**Finding the biaxial strain in the (100) plane that gives FeAs (Pnma) a chosen volume per atom**

The target is a volume per atom of 13.297 Å³ for FeAs (Pnma), within 0.020 Å³, and the variable to adjust is the biaxial strain in the (100) plane. Each run was a calculation with SevenNet-l3i5 in SevenNet. It should be said that runs could only be carried out at -1.5, -0.75, 0, +0.75 and +1.5 %, and no intermediate settings were considered.

A first run was made at 0 %, and the result is 13.462 Å³.

It is known that stretching a crystal usually gives it more volume. As the result up to this point was too high, this pointed towards −1.5 %, which gave 13.291 Å³. The result is within the tolerance of the target, so the search finished after two runs.